# Selecting among crystals of four elements by heat capacity at 300 K

Which of 11 crystals of four elements has a heat capacity at 300 K of 23.18 J/(K·mol of atoms), within 0.07 J/(K·mol of atoms)? To answer this, the candidates are calculated one at a time with PET-OMAD-S in UPET. The following table collects known values. It lists the mean nearest-neighbour distance of each candidate, as found in earlier calculations.

\begin{tabular}{lrr}
\hline
candidate & structure & mean nearest-neighbour distance (Å) \\
\hline
Ca6AsP2I3 & C2/m & 2.9502 \\
ZnCd2HgS4 & P-4m2 & 2.4562 \\
Mg2AgPdSb2 & P-4m2 & 2.7300 \\
Ba2ZrTiO6 & Fm-3m & 2.1711 \\
AlInCdSe4 & I-4 & 2.4711 \\
TaRuWMo & F-43m & 2.7166 \\
Na2In2SeS3 & Cm & 2.7050 \\
BaMg2BiAs & C2/m & 2.8910 \\
Na3ScIn2S6 & C2/m & 2.6663 \\
LiMgPdSn & F-43m & 2.7822 \\
Ba2CuBrO2 & R-3m & 2.3169 \\
\hline
\end{tabular}

For crystals of four elements, a larger mean nearest-neighbour distance mostly goes with a higher heat capacity at 300 K. The search uses this as a guide.

1. The first calculation is for BaMg2BiAs. Its heat capacity at 300 K is 24.33 J/(K·mol of atoms).
2. This lies above the target. A crystal with a smaller mean nearest-neighbour distance is tried next: Na3ScIn2S6, at 2.6663 Å. The result is 23.87 J/(K·mol of atoms).
3. By a linear estimate, the target needs a mean nearest-neighbour distance of about 2.3292 Å. Among the remaining crystals, Ba2CuBrO2 is closest (2.3169 Å). It gives 22.79 J/(K·mol of atoms).
4. A linear estimate from the last two results places the target near a mean nearest-neighbour distance of 2.4431 Å. The closest remaining candidate is ZnCd2HgS4 (2.4562 Å). It gives 23.17 J/(K·mol of atoms).

That matches the target. No further crystal needs to be checked.